At what strain along [010] under uniaxial stress does the transverse strain of Ti2SnPb3O9 (Pm) reach -0.595 %, to within 0.070 %? This question is addressed here by calculations with MACE-MPA-0 in MACE. The set of settings at which calculations were possible is limited to -1.6, -0.8, +0.8 and +1.6 %.

Calculated at -0.8 %, the value is 0.336 %. Given that the present result is too high, and given that a crystal that is stretched in one direction usually shrinks across it, the appropriate next setting is +1.6 %. It gives -0.643 %. This lies within the tolerance around the target of -0.595 %, and the search ends after two runs. The runs, when interpolated, suggest that the value would equal -0.595 % exactly at about +1.482 %.